On the thickness of a film with (11-20) faces at which Be2Cd2TeS3 (P3m1) attains a set band gap

For Be2Cd2TeS3 (P3m1), the thickness of a film with (11-20) faces is varied until the band gap equals 1.86 eV within 0.08 eV. All runs use PBEsol in GPAW. The crystal structures had been relaxed with a different method, PBE, before these calculations. Only the settings 3.9, 5.9, 7.8 and 9.8 Å can be used for runs.

A first run at 7.8 Å gives 1.68 eV. The result falls short of the target. To learn the direction, a second run is made at 3.9 Å. It gives 2.87 eV. The results at 3.9 Å and 7.8 Å bracket the target. At 5.9 Å, in between, 1.90 eV is obtained. This is close enough to the target. The search was completed in three runs.

The table below lists the runs described above, in the sequence in which they were performed.

\begin{tabular}{lr}
\hline
thickness (Å) & band gap (eV) \\
\hline
7.8 & 1.68 \\
3.9 & 2.87 \\
5.9 & 1.90 \\
\hline
\end{tabular}